# Search among crystals of four elements for a chosen volume per atom

The target is a volume per atom of 11.4 Å³, with a tolerance of 0.3 Å³. The candidates are 14 crystals of four elements. The volume per atom comes from PBE+U calculations in VASP, one crystal at a time.

For all candidates, the mean atomic mass is known in advance. It is listed here.

```
candidate           mean atomic mass (u)
GdGa8Cu2Rh2 (Fmmm)                    81
La3HfCo5O14 (P1)                      48
Rb2EuTa2O7 (Cmcm)                     66
LiHfNiO4 (Cmcm)                       44
Mg3VB2O8 (Pmc2_1)                     20
LiCrSiO4 (Pnma)                       22
SrNb2V2O9 (Aea2)                      37
Fe2HgN2O8 (Fddd)                      36
BaGdAuSi3 (Fddd)                      96
YFeRe2O8 (P2/c)                       54
LiCoPO4 (Pnma)                        23
CoAgAuO2 (C2/c)                       79
VWO3F2 (Cmcm)                         46
LuV4Co3O12 (C2/m)                     37
```

Among crystals of four elements, those with a higher mean atomic mass mostly have a larger volume per atom. The search uses this as a guide.

First candidate: CoAgAuO2, with a volume per atom of 17.2 Å³.

The result is above the target. The next candidate should have a lower mean atomic mass. LiHfNiO4, at 44 u, gives 11.3 Å³.

This crystal is the one sought. The search ends.